# Tuning the minimum direct gap of Mg2AsBr (R3m) through the pressure

The task was to set the pressure so that Mg2AsBr (R3m) had a minimum direct gap of 0.345 eV, within 0.010 eV. Calculations with vdW-DF-cx in SIESTA answered it. Runs were possible only at 0, 2, 4, 6 and 8 GPa.

We started at 0 GPa. The result was 0.195 eV.

The first run sat at the edge of the available settings, and its value came out too low. That left one side to search. 4 GPa came next and gave 0.348 eV.

That met the tolerance. The search was over after two runs.

An interpolation between the runs placed exactly 0.345 eV at about 3.92 GPa.